The question addressed here was at which share of Ge replaced by Si the lattice parameter c of ZnGeN2 (Pna2_1) would equal 5.175 Å to within 0.009 Å. It was answered with MACE-MPA-0 calculations in MACE. The grid of settings comprised 0, 25, 50, 75 and 100 % only.

A first calculation was made at 25 % and gave 5.213 Å.

A second run was needed to determine the direction, because the value was too high. At 75 % it gave 5.122 Å.

A straight line through the last two runs reached the target at about 46 %. The nearest available setting was 50 %, which gave 5.171 Å.

This agreed with the target of 5.175 Å within the tolerance, and no more runs were needed after three runs.